To find which of 11 crystals that contain tin reaches a formation energy of -2.248 eV/atom within 0.100 eV/atom, the candidates are calculated one by one with PBEsol in VASP 6.6.1.

Listed in the following table is the volume per atom of each candidate, as obtained in earlier calculations.

\begin{tabular}{lrr}
\hline
candidate & structure & volume per atom (Å³) \\
\hline
Eu2TiSnO6 & P4/mmm & 12.539 \\
SrSn2As2 & R-3m & 27.127 \\
Sn2SbBr & P-6m2 & 30.788 \\
V3Mn3Sn2 & P-6m2 & 14.081 \\
Mg3ZnSi2Sn2O12 & P1 & 11.200 \\
MgPd2Sn2 & P4/nmm & 20.413 \\
BaSr3Sn4O12 & Im-3m & 13.597 \\
ZrHf2SnO8 & Immm & 12.432 \\
Ag3AuSn4 & Cmce & 22.472 \\
Ta2CoCuSn2 & P3m1 & 16.322 \\
GeSn2Pb & P3m1 & 33.009 \\
\hline
\end{tabular}

Earlier results for crystals that contain tin show that those with a larger volume per atom mostly have a higher formation energy. This guides the choice among the candidates. Starting with MgPd2Sn2, the calculation gives -0.346 eV/atom. Since the value is too high, a crystal with a smaller volume per atom is chosen next. This is ZrHf2SnO8, with 12.432 Å³, and it gives -3.115 eV/atom. Linear estimation from the last two results gives a volume per atom of about 14.931 Å³. Of the remaining crystals, V3Mn3Sn2, at 14.081 Å³, lies nearest, and it yields -0.016 eV/atom. Drawing a straight line through the last two results places the target near a volume per atom of 12.893 Å³. The closest remaining candidate is Eu2TiSnO6, with 12.539 Å³, which yields -2.758 eV/atom. A straight line through the last two results puts the target at a volume per atom of about 12.826 Å³. Of the candidates left, BaSr3Sn4O12 comes nearest at 13.597 Å³, and it gives -2.306 eV/atom. Here the tolerance is met, and this crystal is the one that was looked for.